Matching a wanted Debye temperature across crystals that contain lithium

The search covers 13 crystals that contain lithium and looks for a Debye temperature of 187 K, allowing 20 K. Candidates are calculated singly with PET-OMat-S, using UPET.

The table below gives the mean atomic mass of each candidate, which is available before the search begins.

\begin{tabular}{lrr}
\hline
candidate & structure & mean atomic mass (u) \\
\hline
LiCu4S4 & P-3m1 & 43 \\
SrLiTiH6 & F-43m & 16 \\
Li2CuWMoO8 & P1 & 37 \\
Li2TiWO6 & R3 & 34 \\
Na3LiBr2Cl2 & Cmm2 & 38 \\
NaLiMgMn3O8 & R3m & 25 \\
LiPSe2 & C2/m & 49 \\
LiPb & CsCl type & 107 \\
Li2MnAlO4 & Pmn2\_1 & 20 \\
Na3LiBrCl3 & R3m & 33 \\
NaLi2P & Heusler & 17 \\
LiCu2H6 & P321 & 16 \\
LiIn & CsCl type & 61 \\
\hline
\end{tabular}

The choice is guided by earlier results for crystals that contain lithium, where the Debye temperature is mostly lower when the mean atomic mass is higher.

1. For LiCu4S4, the first crystal calculated, the Debye temperature is 251 K.
2. This is too high, so the next candidate should have a higher mean atomic mass. The choice is LiIn, whose mean atomic mass is 61 u, and it gives 234 K.
3. Since the result lies above the target, a crystal with a higher mean atomic mass is taken next: LiPb, at 107 u, which gives 181 K.

Since the result lies within the tolerance around the target of 187 K, this crystal is the one sought, and the search is complete.